**Matching a target transverse speed of sound within crystals of space group R3**

A crystal is sought among 15 crystals of space group R3 whose transverse speed of sound lies within 0.090 km/s of 3.396 km/s. The candidates are calculated in turn with MACE-MPA-0, run in MACE 0.3.16. The search is guided by the mean atomic mass, which is known for all candidates:

| candidate | mean atomic mass (u) |
|---|---|
| NaLiNbSbS6 | 43.7 |
| Al3Pd3PtGe | 83.5 |
| LaSc2GaO6 | 39.5 |
| AlGa3S6 | 42.9 |
| Zn2GePbO6 | 50.7 |
| ScInBi2O6 | 67.4 |
| ScAl2InO6 | 31.0 |
| LiTaNbAgO6 | 48.5 |
| LaYAl2O6 | 37.8 |
| TiRu2BiO6 | 55.5 |
| AlRuBi2O6 | 64.2 |
| KLi2Ta2Nb2AgO12 | 45.0 |
| LuScO3 | 53.6 |
| Al3Ga4InO12 | 33.3 |
| ScAlGa2O6 | 30.7 |

For crystals of space group R3, earlier results suggest that a higher mean atomic mass usually comes with a lower transverse speed of sound, so the choice follows that trend. The calculation for ScInBi2O6, the first candidate, gives a transverse speed of sound of 2.202 km/s. Since the value falls short of the target, we turn to a crystal with a lower mean atomic mass, KLi2Ta2Nb2AgO12 (45.0 u). Its result is 2.349 km/s. This is too low, so a crystal with a lower mean atomic mass is taken next: ScAlGa2O6, with 30.7 u. It gives 4.096 km/s. A linear estimate places the target near a mean atomic mass of 36.4 u. The next candidate is LaYAl2O6 (37.8 u), the closest of those remaining, with a result of 3.546 km/s. Linear estimate from the last two results: the target should lie at a mean atomic mass near 39.7 u. The closest remaining candidate is LaSc2GaO6, with 39.5 u. Its result is 3.419 km/s. Its result lies within the tolerance, so this is the crystal that was looked for.